The search covers 11 films that contain silicon and looks for an ionisation energy of 4.935 eV within 0.080 eV. Each candidate is calculated in turn with r2SCAN in VASP. From earlier calculations, the candidates have the following values of band gap:

| candidate | crystal structure | film | band gap (eV) |
|---|---|---|---|
| Si2Sn(100) | I-4m2 | 4.1 Å, H-capped | 1.58 |
| Al2Si2O7(001) | C2/c | 13.2 Å | 5.46 |
| SnSiO4(100) | Pmn2_1 | 7.4 Å | 1.07 |
| Si4GeSn(11-20) | P3m1 | 6.1 Å, H-capped | 1.68 |
| Si2Ge(11-20) | P3m1 | 3.9 Å, H-capped | 2.40 |
| ThSiO4(110) | I4_1/amd | 7.6 Å | 4.64 |
| SiGe(110) | zinc blende | 15.9 Å, H-capped | 1.10 |
| Si3N4(0001) | P6_3/m | 7.3 Å | 2.37 |
| CdAg2SiS4(100) | I-42m | 8.3 Å | 0.51 |
| Li2SiO3(110) | Cmc2_1 | 9.3 Å | 4.93 |
| Si2N2O(010) | Cmc2_1 | 11.1 Å | 3.69 |

For films that contain silicon, the ionisation energy is mostly higher where the band gap is larger, according to earlier results. The next candidate is chosen on this basis. Starting with SiGe(110), the result is 4.550 eV. This is too low, so the next candidate has a larger band gap: Si4GeSn(11-20), with 1.68 eV. It gives 4.937 eV. The search stops here, since this crystal matches 4.935 eV.